# The mean nearest-neighbour distance of CoPdSeO (R3m) as a function of strain along [0001] under uniaxial stress

This brief looks for the strain along [0001] under uniaxial stress at which CoPdSeO (R3m) has a mean nearest-neighbour distance of 2.054 Å, to within 0.001 Å. The calculations use PBEsol and are run with SIESTA. For reference, the available settings are -1.5, -0.75, 0, +0.75 and +1.5 %, and no others.

We begin at 0 %, which gives 2.059 Å. The current value is too high. From physics, stretching a crystal usually moves its atoms apart, so the search steps to −1.5 %. This gives 2.049 Å. A straight line through the last two runs reaches the target at about −0.75 %. The nearest available setting is −0.75 %, which gives 2.054 Å. That is close enough to the target of 2.054 Å, and the search stops here.